This section describes how I searched 13 crystals of space group P3m1 for a minimum optical phonon frequency of 71 cm⁻¹ (within 3 cm⁻¹), computing the minimum optical phonon frequency for each candidate in turn with PET-OMat-S in UPET 0.3.1. The table below gives the bulk modulus of every candidate, taken from earlier calculations.

\begin{tabular}{lr}
\hline
candidate & bulk modulus (GPa) \\
\hline
Si2Ge3C & 81.9 \\
NiPtRh2 & 226.7 \\
Mg3HgTe3S & 36.9 \\
Si5Ge5Sn2 & 60.7 \\
ZnCd5Se4S2 & 48.6 \\
Mg2Cd2HgS5 & 53.3 \\
InAu2PdSb & 78.5 \\
LiAlS2 & 41.1 \\
TiVCN & 274.5 \\
Al3CoRh4 & 175.7 \\
MgHgTeSe & 37.4 \\
Mg2Zn4SeS5 & 59.9 \\
Al6CoIr3 & 157.9 \\
\hline
\end{tabular}

I picked the next candidate using a trend seen in earlier results for crystals of space group P3m1, where those with a higher bulk modulus mostly also have a higher minimum optical phonon frequency.

For the first candidate, ZnCd5Se4S2, the calculation gives 24 cm⁻¹. Since the result falls short of the target, the next candidate has a higher bulk modulus. I took Si2Ge3C (81.9 GPa) and obtained 68 cm⁻¹. The search therefore ends here, with this crystal as the one sought.